**A screen of crystals of three elements for a given volume per atom**

The question here is which of the 11 crystals of three elements comes to a volume per atom of 19.815 Å³, to within 0.600 Å³. Calculations are done one candidate at a time, with PET-OMAD-S in UPET.

Known values of mean atomic mass for all candidates:

| candidate | mean atomic mass (u) |
|---|---|
| YPtP (half-Heusler) | 104.99 |
| B3As2N (P3m1) | 32.71 |
| HfTiS2 (Imm2) | 72.62 |
| B2AsP (Cm) | 31.88 |
| KNbO3 (R3m) | 36.00 |
| SiGe3O8 (P2/m) | 31.16 |
| Pd2PtBi3 (R-3c) | 172.48 |
| In3Au2Sn (R-3m) | 142.85 |
| B3P2N (P3m1) | 18.06 |
| Cd8CuPt3 (Pm-3m) | 129.01 |
| Ga2CdSe4 (I-4) | 81.11 |

For crystals of three elements, earlier results link a higher mean atomic mass to a larger volume per atom in most cases, so candidates were chosen with this in mind. First candidate: KNbO3, 12.869 Å³. The value is below the target, so YPtP is chosen for its higher mean atomic mass of 104.99 u. Its result is 20.135 Å³. The result lies within the tolerance, which makes this the crystal being looked for.